To find a crystal with a Debye temperature of 393 K, within 20 K, among 14 crystals of two elements, the candidates are calculated successively with SevenNet-l3i5 in SevenNet. For each candidate, the volume per atom has been determined in earlier calculations. These values are collected below.

| candidate | structure | volume per atom (Å³) |
|---|---|---|
| Cd3Sb2 | Pn-3m | 32.792 |
| LaN | rock salt | 18.686 |
| Au3Pd5 | I4/mmm | 16.381 |
| Fe3Si | Pm-3n | 11.337 |
| Mg11Co2 | I-43m | 19.503 |
| PtP2 | C2/c | 17.483 |
| V2Mn | CdI2 type | 12.610 |
| SiSn | wurtzite | 28.222 |
| CoNi3 | Cu3Au type | 10.844 |
| PtPb2 | P31m | 27.203 |
| TaC | rock salt | 11.249 |
| Mo3Si | Pm-3n | 14.892 |
| Mn4N | Pm-3m | 10.490 |
| TiN | WC type | 9.908 |

In earlier results for crystals of two elements, the volume per atom and the Debye temperature mostly move in opposite directions, those with a larger volume per atom having a lower Debye temperature. This serves as a guide to the choice.

The first candidate is Mn4N, for which the Debye temperature comes out as 522 K.

This result is too high, so a crystal with a larger volume per atom is taken next: Mo3Si, with a volume per atom of 14.892 Å³. It gives 399 K.

This crystal thus satisfies the criterion, and the search ends here.